Search among crystals that contain chromium for a given formation energy

We search 12 crystals that contain chromium for a formation energy of -0.9928 eV/atom, within 0.1000 eV/atom. One candidate is calculated at a time, with LDA in SIESTA.

Candidates and their known mean atomic mass:

| candidate | mean atomic mass (u) |
|---|---|
| MnCr3Se4 (P2/m) | 65.9 |
| TiCrCN (P4/mmm) | 31.5 |
| NbCrC (P2/m) | 52.3 |
| Cr2WMoPb4O12 (I4/mmm) | 70.2 |
| CrSb2 (Pnnm) | 98.5 |
| TaCr2W2 (I4/mmm) | 130.5 |
| CrW3O12 (I4mm) | 49.7 |
| CrBiO3 (R3c) | 61.8 |
| Sr2CrO4 (I4/mmm) | 41.6 |
| CrCdTe2 (R3m) | 104.9 |
| Cr2CuAgO4 (C2/m) | 42.4 |
| CrCdS2 (R3m) | 57.1 |

In earlier results for crystals that contain chromium, the mean atomic mass and the formation energy mostly rise together. A higher mean atomic mass points to a higher formation energy. This guides the search. Candidate 1 is NbCrC, with a result of -0.3009 eV/atom. The result is above the target. Next is TiCrCN, whose mean atomic mass is lower, at 31.5 u. It gives -0.9878 eV/atom. This is the one that was looked for. The search stops after two runs.